### Search over biaxial strain in the (110) plane for a chosen Fermi velocity of Ta (bcc)

The question is which biaxial strain in the (110) plane brings the Fermi velocity of Ta (bcc) to 5.791 ×10⁵ m/s, within 0.030 ×10⁵ m/s. Each run uses optB88-vdW in CP2K 2026.2. Only the settings 0, +1.5, +3 and +4.5 % are available for runs.

The first run, at +3 %, gives 5.477 ×10⁵ m/s. That is too low, and one run does not show which way to go. A second run at 0 % gives 5.854 ×10⁵ m/s. The target lies between the results at 0 % and +3 %, so +1.5 % is next. It gives 5.702 ×10⁵ m/s. Neither 0 % nor +1.5 % gives a result within tolerance of the target, 5.791 ×10⁵ m/s, although the target lies between their results. The nearer one is 0 % (5.854 ×10⁵ m/s). By a straight line between the two, the target would be reached at about +0.6 %.